Screening crystals that contain selenium for a specified mean nearest-neighbour distance

This record addresses the following question: which of 11 crystals that contain selenium has a mean nearest-neighbour distance of 2.395 Å, within 0.030 Å? The mean nearest-neighbour distance is calculated for one candidate at a time with PET-OMat-S+D3(BJ) in UPET 0.3.1.

The mean atomic mass of each candidate is already known and is listed below.

\begin{tabular}{lrr}
\hline
candidate & structure & mean atomic mass (u) \\
\hline
BiSbTe2Se & R3m & 133 \\
WMoSe4 & P-6m2 & 99 \\
MgCd2Se3 & I-4m2 & 81 \\
Cs2Cd3As2Se & P6/mmm & 104 \\
Sb2As2Te5Se & Pm & 111 \\
Zn3CdSeS3 & R3m & 60 \\
Sb6Te7Se2 & C2/m & 119 \\
Ga2Cu2SeS3 & C2 & 55 \\
Mo2SeS3 & Imm2 & 61 \\
GaAsTeSe2 & Cm & 86 \\
WMoSe2S2 & Cm & 84 \\
\hline
\end{tabular}

For crystals that contain selenium, earlier results indicate that mean atomic mass and mean nearest-neighbour distance mostly rise together. Candidates with a higher mean atomic mass are therefore expected to have a larger mean nearest-neighbour distance. The search starts with WMoSe4, which gives 2.531 Å. The value is above the target. Next comes a crystal with a lower mean atomic mass: GaAsTeSe2, at 86 u. Its result is 2.643 Å. Against the guiding tendency, the value for GaAsTeSe2 is further from the target. The search continues, taking this into account, since the mean atomic mass is not decisive on its own. As the result exceeds the target, the next candidate should have a lower mean atomic mass. Mo2SeS3, with 61 u, yields 2.417 Å. The result is close enough to 2.395 Å, so this is the crystal that was looked for. The search took three runs.